The strain along [001] under uniaxial stress at which SnO2 (rutile) reaches the wanted minimum direct gap

I looked for the strain along [001] under uniaxial stress at which SnO2 (rutile) has a minimum direct gap of 1.73 eV, within 0.01 eV. The runs used r2SCAN in VASP. All crystal structures come from an earlier relaxation with PBEsol. Keep in mind that the settings are limited to -2, -1, 0, +1 and +2 %.

I started at 0 %. That gave 1.58 eV. The value was too low. With one point I didn't know the direction, so I tried +1 %. That gave 1.51 eV.

A straight line through the last two runs reaches the target at about -2.1 %. The nearest available setting is -2 %. It gave 1.73 eV. So -2 % does it, with 1.73 eV. In total I needed three runs.

The table below lists every run in order.

| strain (%) | minimum direct gap (eV) |
|---|---|
| 0 | 1.58 |
| 1 | 1.51 |
| -2 | 1.73 |